We wish to determine the pressure that brings the lattice parameter c of Si3GeO8 (Fmm2) to 12.7113 Å, to within 0.0300 Å. The calculations are made in VASP 6.6.1 with PBEsol. The available settings are limited to 0, 3, 6 and 12 GPa, and the answer must be sought among these.

At 0 GPa, the calculated value is 13.0273 Å.

The current value is too high. From physics we expect the following: pressure usually shortens the lattice parameters. Following this, we continue with 6 GPa and obtain 12.7269 Å. Since this value is close enough to the target of 12.7113 Å, the search is complete. It took two runs.